We want the pressure at which GeSb2Te4 (R-3m) has a density of 7.1 g/cm³. A tolerance of 0.1 g/cm³ is allowed. The runs use PBE+D3(BJ) in the unnamed code. The setting is limited to a fixed set. It can take 0, 0.9, 2.1, 4.5 and 9 GPa, and nothing in between.

First run: 0 GPa. Result: 6.5 g/cm³. The current result is too low. We know that pressure raises the density. So we move to 2.1 GPa. The result there is 6.8 g/cm³. The linear estimate from the last two runs is about 4.20 GPa. We take 4.5 GPa, the closest available setting. The result is 7.1 g/cm³. The result lies within the tolerance, so the search is over.